Finding a crystal with a chosen maximum zone-centre phonon frequency without LO shift among crystals that contain zinc

In this example we had 8 crystals that contain zinc and wanted to find one with a maximum zone-centre phonon frequency without LO shift of 367 cm⁻¹, within 10 cm⁻¹. We calculated the maximum zone-centre phonon frequency without LO shift with r2SCAN in the unnamed code, one candidate at a time. Before starting, we collected the mean nearest-neighbour distance of every candidate from earlier calculations, as shown in the following table.

```
candidate   structure  mean nearest-neighbour distance (Å)
MgZnCd2Se4       Amm2                               2.5352
MgZnSi4O10       Amm2                               1.7283
ZnO            P6_3mc                               1.9709
Zn2CdS3          Imm2                               2.3654
MgZnTe2          P3m1                               2.6897
MgZn4O5         I-4m2                               1.9695
ZnCdPt2        P4/mmm                               2.6963
CdZnS2          P-4m2                               2.3980
```

Our choice was guided by earlier results for crystals that contain zinc. In those, a larger mean nearest-neighbour distance had mostly come with a lower maximum zone-centre phonon frequency without LO shift.

1. The first candidate was CdZnS2, and its maximum zone-centre phonon frequency without LO shift came out as 308 cm⁻¹.
2. We were below the target. Following the rule of thumb, we tried ZnO, whose mean nearest-neighbour distance of 1.9709 Å is smaller. The result was 563 cm⁻¹.
3. We drew a straight line through the last two results. It reached the target at a mean nearest-neighbour distance of about 2.2992 Å, so we took Zn2CdS3, the closest remaining candidate at 2.3654 Å. It gave 326 cm⁻¹.

This search did not find a crystal, and it is worth seeing why it stopped. The results so far, read through the search rule, placed the wanted mean nearest-neighbour distance between 1.9709 Å and 2.3654 Å, and no untried candidate lay in that range. The closest one was Zn2CdS3, with 326 cm⁻¹. In total the search took three runs.